**Screening films that contain silicon by ionisation energy**

The task: among 12 films that contain silicon, find one with an ionisation energy of 6.57 eV, within 0.10 eV. Each candidate takes a PBE calculation in Quantum ESPRESSO 7.5, run one after another.

We start from the band gap values of the candidates, which come from earlier calculations:

<table>
<tr><th>candidate</th><th>crystal structure</th><th>film</th><th>band gap (eV)</th></tr>
<tr><td>Si4SeO7(010)</td><td>–</td><td>9 Å, Se at the surface</td><td>0.69</td></tr>
<tr><td>SiGeSn2(110)</td><td>C2/m</td><td>6.1 Å, H-capped</td><td>1.56</td></tr>
<tr><td>LiSiNO(100)</td><td>Pca2_1</td><td>13.1 Å</td><td>3.60</td></tr>
<tr><td>SiGeN2O(010)</td><td>Cc</td><td>8.5 Å</td><td>2.25</td></tr>
<tr><td>Si2Sn(100)</td><td>C2/m</td><td>18.5 Å, H-capped</td><td>0.47</td></tr>
<tr><td>CdSiO3(100)</td><td>C2/m</td><td>6.7 Å</td><td>2.29</td></tr>
<tr><td>HfSiO4(110)</td><td>F-43m</td><td>8.8 Å</td><td>0.69</td></tr>
<tr><td>Si5S2O8(001)</td><td>–</td><td>9 Å, S at the surface</td><td>2.90</td></tr>
<tr><td>Si3S2O4(100)</td><td>–</td><td>8 Å, S at the surface</td><td>4.50</td></tr>
<tr><td>Mg2ZnSi3N6(010)</td><td>Cm</td><td>4.6 Å</td><td>1.14</td></tr>
<tr><td>Si3Pb2C5(100)</td><td>C2</td><td>3.7 Å</td><td>0.36</td></tr>
<tr><td>LaNbSi2O8(100)</td><td>I-4m2</td><td>6.9 Å</td><td>2.48</td></tr>
</table>

In earlier results for films that contain silicon, the ionisation energy mostly rises with the band gap, so a larger band gap points to a higher ionisation energy. This guides our choice. First comes HfSiO4(110): 5.88 eV. That is too low, so the next crystal should have a larger band gap: SiGeSn2(110), with 1.56 eV. It gives 5.14 eV. Against the rule of thumb, SiGeSn2(110) took us away from the target. The band gap alone does not decide the result, so the search goes on. Since the value is too low, the next candidate has a larger band gap: LiSiNO(100) with 3.60 eV, giving 5.97 eV. The result is below the target, so we move to a larger band gap. The crystal Si3S2O4(100), at 4.50 eV, gives 6.62 eV. That matches 6.57 eV closely enough, and we have found our crystal.